Goal: an electron affinity of 1.904 eV, within 0.200 eV. Candidates: 8 films with (100) faces. Method: PBE+D3(BJ) in SIESTA 5.4.2, one candidate per run. Relaxation of the structures was done earlier, with PBEsol.

Earlier calculations give the band gap of each candidate. The table lists them.

\begin{tabular}{lrrr}
\hline
candidate & crystal structure & film & band gap (eV) \\
\hline
MgCd4Se5(100) & I-4m2 & 8.6 Å & 1.8 \\
Al2GaAs3(100) & I-4m2 & 8.0 Å & 1.1 \\
GeO2(100) & rutile & 11.1 Å & 1.9 \\
Al5As2P3(100) & Imm2 & 3.9 Å & 2.2 \\
Ba2CaB2O6(100) & C2/m & 4.2 Å & 2.5 \\
AlIn2Sb3(100) & I-4m2 & 9.1 Å & 0.8 \\
GeSnO4(100) & Cmmm & 12.9 Å & 0.7 \\
Mg3TeSeS(100) & Imm2 & 8.5 Å & 2.3 \\
\hline
\end{tabular}

For films with (100) faces, those with a larger band gap mostly have a smaller electron affinity. This guides the choice.

Start with MgCd4Se5(100). The result is 3.938 eV.

The value is too high. A larger band gap should help, so we try Ba2CaB2O6(100) (2.5 eV). It gives 0.665 eV.

Draw a straight line through the last two results. It meets the target at a band gap of about 2.2 eV. So we try Al5As2P3(100), whose band gap is 2.2 eV. It gives 3.582 eV.

A linear estimate from the last two results gives a band gap of about 2.4 eV. The closest remaining candidate is Mg3TeSeS(100) (2.3 eV). Its result is 3.189 eV.

Answer: none. After four runs, the wanted band gap should fall between 2.3 eV and 2.5 eV. None of the remaining candidates has a band gap in that interval. The nearest result was Ba2CaB2O6(100)'s, at 0.665 eV.